Screening crystals of four elements by minimum direct gap

Among 8 crystals of four elements, we look for one with a minimum direct gap of 1.081 eV, within 0.050 eV. We calculate candidates one by one with PBE+D3(BJ) in VASP 6.6.1.

The table lists the formation energy of every candidate, taken from earlier calculations.

```
candidate   structure  formation energy (eV/atom)
Al2InBN4           Cm                       -0.49
SnTeSeO8         P3m1                       -0.79
Ga4In4Se7S       P3m1                       -0.51
GaTlSeS          P3m1                       -0.35
Sb2Te2ICl        P3m1                       -0.44
CdHgI2Br2       P-4m2                       -0.73
ZnSnTeSe          R3m                       -0.26
MoSiN2F4         Amm2                       -1.86
```

Earlier results for crystals of four elements show that those with a higher formation energy mostly have a smaller minimum direct gap. We use this to guide the choice. We begin the search with GaTlSeS and obtain 0.249 eV. Too low. A lower formation energy should help, so we try SnTeSeO8 (-0.79 eV/atom) and get 1.082 eV. This is the crystal we are looking for, so the search stops here.